Here the biaxial strain in the (001) plane serves as the setting to be tuned. The goal is a volume per atom of 16.50 Å³ for Al13CdCo2 (Amm2), within 0.01 Å³, as calculated with PBE in VASP. The calculations are available only at the following settings: -1, -0.5, 0, +0.5 and +1 %.

A first calculation is made at +0.5 %. It yields 16.61 Å³.

The last result was too high. The correction follows from the fact that stretching a crystal usually gives it more volume. The next run was made at 0 %. This gave 16.55 Å³.

Drawing a straight line through the last two points places the target near -0.42 %. At -0.5 %, the nearest setting, the result is 16.50 Å³.

The search is complete after three runs. At -0.5 %, the value is 16.50 Å³.